My aim in this section is to find the biaxial strain in the (010) plane at which WMo3Te8 (Pmm2) attains a minimum direct gap of 0.796 eV, to within 0.007 eV. The calculations were done with rev-vdW-DF2, using Quantum ESPRESSO. Calculations are available only at the following settings: -1.6, -0.8, 0, +0.8 and +1.6 %.

The first run, at 0 %, gives 0.773 eV. That is too low, but from one point alone I cannot tell which direction raises it. I therefore tried -0.8 % and obtained 0.733 eV.

Drawing a straight line through the two most recent points, I expect the target at about +0.46 %. The nearest setting I can use is +0.8 %, giving 0.810 eV. No setting meets the tolerance. The target of 0.796 eV lies between the results for 0 % and +0.8 %, two neighbouring settings, but neither comes close enough. The nearer of the two is +0.8 %, with 0.810 eV, and a straight line between the two results reaches the target at about +0.50 %.